# Selection from films with (110) faces for a given maximum atomic spin moment

Which of 12 films with (110) faces has a maximum atomic spin moment of 0.8 μB, within 0.1 μB? Maximum atomic spin moment is calculated one candidate at a time with PBEsol in GPAW. From earlier calculations, the candidates have the following mean nearest-neighbour distances.

| candidate | crystal structure | film | mean nearest-neighbour distance (Å) |
|---|---|---|---|
| Ta2Fe(110) | – | 14 Å, Fe at the surface | 2.5956 |
| TiFeSb(110) | half-Heusler | 4.2 Å | 2.2002 |
| Mn3Cd2Te5(110) | – | 10 Å, Cd at the surface | 2.7648 |
| MnAlFe2(110) | Heusler | 6.0 Å | 2.3947 |
| Fe2CoRh(110) | P4/mmm | 6.1 Å | 2.4369 |
| CoCuSi(110) | – | 8 Å, Cu at the surface | 2.2517 |
| MnNi2Sn(110) | Heusler | 4.2 Å | 2.4775 |
| MnRh(110) | CsCl type | 10.6 Å | 2.5459 |
| TiCo2Sn(110) | Heusler | 4.2 Å | 2.3494 |
| Fe2NiPt(110) | Pmmm | 8.5 Å | 2.4809 |
| InFeCo2(110) | Heusler | 6.2 Å | 2.4787 |
| Ni3Pt(110) | P4/mmm | 3.7 Å | 2.3705 |

Among films with (110) faces, a larger mean nearest-neighbour distance has mostly gone with a larger maximum atomic spin moment in earlier results. The choice follows this.

First candidate: MnAlFe2(110), maximum atomic spin moment 1.7 μB. The result is too high, so CoCuSi(110) follows, its mean nearest-neighbour distance smaller at 2.2517 Å. Result 0.4 μB. The last two results, joined by a straight line, reach the target at a mean nearest-neighbour distance of approximately 2.2957 Å. The next candidate is therefore TiCo2Sn(110) (2.3494 Å), giving 0.0 μB. Contrary to the guide, TiCo2Sn(110) is further off. Mean nearest-neighbour distance alone does not set the result. Continuing. To raise the value, a candidate with a larger mean nearest-neighbour distance is taken: Ni3Pt(110), at 2.3705 Å. The result is 0.8 μB. This crystal lies within tolerance of the target, and the search is complete.